We want to know the biaxial strain in the (001) plane at which C (diamond) has a lattice thermal conductivity at 300 K of 1999 W/(m K), to within 40 W/(m K). The runs below were done with PBEsol in Quantum ESPRESSO. Calculations are available only at the following settings: -2, -1, 0, +1 and +2 %.

The first run, at +1 %, gives 2174 W/(m K). Too high. Since one point says nothing about the direction, we make a second run at −1 %, which gives 2560 W/(m K). From a linear estimate based on the last two runs, the target should lie at about +1.9 %. Running at +2 %, the closest available setting, gives 1987 W/(m K). That is close enough to the target of 1999 W/(m K), and the search ends after three runs.